Sought: a crystal among 10 films with (10-10) faces with a surface energy of 0.939 J/m², to within 0.100 J/m². Calculations use PBEsol in VASP, one candidate after another.

From earlier calculations, the mean nearest-neighbour distance of every candidate is already known.

| candidate | crystal structure | film | mean nearest-neighbour distance (Å) |
|---|---|---|---|
| PtSn(10-10) | NiAs type | 7.1 Å | 2.6776 |
| CdAuSn2(10-10) | P-3m1 | 11.7 Å | 2.7861 |
| Mg3Se2S(10-10) | P-3m1 | 13.1 Å | 2.5368 |
| Co2NiSi6(10-10) | P-3m1 | 6.5 Å | 2.2689 |
| InBi(10-10) | NiAs type | 10.8 Å | 3.0824 |
| HgS(10-10) | P6_3mc | 10.8 Å | 2.4407 |
| Al5Mo(10-10) | P6_322 | 12.7 Å | 2.6814 |
| PdIr5(10-10) | P-3m1 | 9.4 Å | 2.6343 |
| ZrTe(10-10) | NiAs type | 9.6 Å | 2.7998 |
| WB2(10-10) | P6_3/mmc | 5.0 Å | 1.8188 |

Within films with (10-10) faces, mean nearest-neighbour distance and surface energy mostly move in opposite directions in earlier results, with a larger mean nearest-neighbour distance giving a lower surface energy. This guides which candidate comes next.

Calculated first, Mg3Se2S(10-10) gives a surface energy of 1.106 J/m².

That lies above the target. Choosing a larger mean nearest-neighbour distance leads to PdIr5(10-10), at 2.6343 Å, which gives 2.988 J/m².

With PdIr5(10-10), the result moves away from the target despite its mean nearest-neighbour distance. The rule of thumb is only a guide, and the search continues. Since the value is too high, InBi(10-10) follows, with its larger mean nearest-neighbour distance of 3.0824 Å. The result is 0.391 J/m².

That is too low, so a crystal with a smaller mean nearest-neighbour distance comes next: ZrTe(10-10), with 2.7998 Å. It gives 0.980 J/m².

This crystal meets the target within the tolerance, which ends the search.